Here the question is which of 12 crystals that contain oxygen gives a net spin moment per atom of 1.44 μB. A deviation of 0.06 μB is allowed. The net spin moment per atom is calculated candidate by candidate, using PBEsol in FLEUR MaX-R8.1. The table below shows the density of states near the Fermi level for each candidate. These values come from earlier calculations.

```
candidate         structure  DOS within 0.2 eV of the Fermi level (states/eV per atom)
Sm2CuO4              I4/mmm                                                       1.65
HfVO4                  R-3m                                                       0.49
LaInNi2O6                R3                                                       0.40
ZnFeO2               P4/mmm                                                       0.48
MnNiO2               P4/mmm                                                       0.64
NaSmO2             P6_3/mmc                                                       1.43
CaRh2O6               P-31m                                                       0.83
FeRuBi2O6              C2/m                                                       0.62
Ba2TaFeO6            P4/mmm                                                       0.24
VPbO3      cubic perovskite                                                       0.35
InCuO2                P-6m2                                                       0.55
SmAgO2             P6_3/mmc                                                       1.26
```

The choice is guided by earlier results. In crystals that contain oxygen, the density of states near the Fermi level and the net spin moment per atom mostly rise together. A higher density of states near the Fermi level points to a larger net spin moment per atom.

The search begins with FeRuBi2O6. The net spin moment per atom is 0.45 μB. This lies below the target. A higher density of states near the Fermi level should help. NaSmO2 is taken next, with a density of states near the Fermi level of 1.43 states/eV per atom. The result is 1.25 μB. A straight line through the last two results puts the target at a density of states near the Fermi level of about 1.62 states/eV per atom. Among the crystals left, Sm2CuO4 comes nearest, at 1.65 states/eV per atom. It gives 1.40 μB. That is close enough to 1.44 μB. So this crystal is the answer. It took three runs.